This entry records the search for the share of Ba replaced by Pb at which the formation energy of Ba3PdO4 (I4/mmm) reaches -0.75 eV/atom, within 0.07 eV/atom. Each run is a PBEsol calculation performed in GPAW 26.7.0. Calculations are available only at the following settings: 0, 33.3, 66.7 and 100 %.

The search begins at 66.7 %, where the result is -1.14 eV/atom. The result lies below the target. To establish the direction of the trend, a second run is performed at 100 %, with the result -0.76 eV/atom. This value meets the target of -0.75 eV/atom within the tolerance, which concludes the search.